At what thickness of a film with (110) faces does the electron affinity of Na2S (antifluorite) come to 2.02 eV (within 0.01 eV)? To find out, we ran HSE06@PBE calculations in GPAW 26.7.0. All geometries were relaxed with LDA beforehand. Only a fixed set of settings is available for runs, namely 6.8, 11.3, 15.8 and 20.3 Å.

The first result, at 20.3 Å, is 2.00 eV. With the first run at one end of the range and its value too low, the remaining choices all lie on one side. Running 15.8 Å gives 2.02 eV. The target of 2.02 eV is met within the tolerance, and the search ends here.